Choosing the pressure at which LuScAl2O6 (P2_1/c) attains a required change in volume per atom

For LuScAl2O6 (P2_1/c), which pressure gives a change in volume per atom of -6.2 %, within 0.3 %? We answer this with calculations in VASP, using r2SCAN. Calculations can be run only at the following settings: 3, 6, 9 and 12 GPa.

Starting at 6 GPa, we obtain -3.8 %. This is above the target. With only one result, the direction is not yet known, so a second run at 12 GPa is needed. It yields -7.5 %. A straight line through the last two runs reaches the target at about 9.9 GPa. The nearest available setting is 9 GPa, which gives -6.1 %. Since this is close enough to -6.2 %, the search ends at this point.